It is to be determined which of 8 films with (110) faces reaches an electron affinity of 2.72 eV, with a tolerance of 0.08 eV. The calculations are run one candidate at a time in GPAW with local orbitals, with PBEsol. All structures had been relaxed beforehand, with r2SCAN.

For reference, band gap is listed below for all candidates, taken from calculations made earlier.

| candidate | crystal structure | film | band gap (eV) |
|---|---|---|---|
| CdGeP2(110) | I-42d | 8.1 Å | 0.94 |
| SiGe(110) | zinc blende | 3.9 Å, H-capped | 2.20 |
| SnPbTe2(110) | P4/mmm | 9.5 Å | 0.40 |
| Ta2O5(110) | C2/c | 9.1 Å | 2.89 |
| MgGeP2(110) | I-42d | 6.1 Å | 0.53 |
| Ba2YNbO6(110) | Fm-3m | 12.0 Å | 2.56 |
| SiO2(110) | C222_1 | 4.4 Å | 6.08 |
| BAs(110) | zinc blende | 15.2 Å | 0.30 |

For films with (110) faces, earlier results indicate that the electron affinity is mostly smaller when the band gap is larger. This trend was applied when selecting candidates.

SnPbTe2(110) is calculated first, and its electron affinity comes out as 3.77 eV.

Since the value is too high, a larger band gap is looked for. Ba2YNbO6(110) (2.56 eV) is chosen and gives 2.71 eV.

Since the result lies within the tolerance of the target, the search among the crystals is ended here, after two runs.